The question was which of 11 crystals of space group Cm has a band gap of 2.1 eV, within 0.1 eV. The band gap was calculated with WC in SIESTA 5.4.2, for one candidate at a time. All structures used here had first been relaxed with PBE.

For each candidate, the mean atomic mass, which was known beforehand, is given in the following table.

| candidate | mean atomic mass (u) |
|---|---|
| Mg2InAgSe4 | 73 |
| NbVAs4 | 74 |
| Ga3AlN4 | 37 |
| Ge2SnTe2S | 92 |
| Sc2Al3BN6 | 22 |
| YSc3In2N6 | 45 |
| TaNbP4 | 66 |
| Sc2In3BN6 | 44 |
| Cs6Cr2O5 | 75 |
| Ga6AsP5 | 54 |
| In6AsP5 | 77 |

For crystals of space group Cm, a higher mean atomic mass has been found in earlier results to go mostly with a smaller band gap. The choice was guided by this.

For YSc3In2N6, the first candidate, the band gap came out as 0.9 eV.

Too low a result was obtained, and the next candidate, Sc2Al3BN6, was picked for its lower mean atomic mass of 22 u. Its result is 2.1 eV.

This crystal is therefore the one that was looked for, and the search was ended there.